To find the strain along [001] under uniaxial stress at which Sb4Te5S (Pm) has a density of 6.29 g/cm³ (within 0.01 g/cm³), I ran PBE+D3(BJ) calculations in VASP. We can run the calculations at -3, -1.5, 0, +1.5 and +3 % and at no other setting.

A first calculation at 0 % returns 6.34 g/cm³. So far the value is too high. The next setting follows from the fact that stretching a crystal usually lowers its density, which points to +3 %. Its result is 6.24 g/cm³. Linearly, the last two runs point to about +1.5 %. The nearest setting is +1.5 %, and the calculation there gives 6.29 g/cm³. The value is acceptably close to 6.29 g/cm³, so no further runs are needed.

Below is each run in turn, in the same order as in the text above.

```
strain (%)  density (g/cm³)
0                      6.34
3                      6.24
1.5                    6.29
```